## On the pressure needed for a given lattice parameter c in CdS (wurtzite)

Which pressure gives CdS (wurtzite) a lattice parameter c of 6.80 Å, within 0.01 Å, is determined here by calculations with PET-OMat-S in UPET. Runs could be performed at 0, 1, 2 and 4 GPa and at no other settings.

At 0 GPa, the first run yields 6.83 Å. The value so far was too high. Since pressure usually shortens the lattice parameters, the next run moved to 1 GPa, which gave 6.79 Å. Since this is within the tolerance of the target value, the search was complete after two runs.